### Finding the biaxial strain in the (0001) plane that gives CdFe3Sn (R3m) a desired in-plane stress

At which biaxial strain in the (0001) plane does the in-plane stress of CdFe3Sn (R3m) come to -3.6 GPa, within 0.3 GPa? We settle this by calculations with PBE in VASP 6.6.1. Calculations are available only at the following settings: -1.5, -0.75, +0.75 and +1.5 %.

The search opens with a run at +1.5 %, which gives 2.8 GPa. With the result too high, we can rely on a simple physical fact: more stretching needs more tensile stress. The setting that this suggests next is +0.75 %, and it gives 1.4 GPa. Drawing a straight line through the two most recent results, the target lies at roughly -1.93 %. At the nearest setting, -1.5 %, the result is -3.4 GPa. This is within the tolerance, so the search ends here after three runs.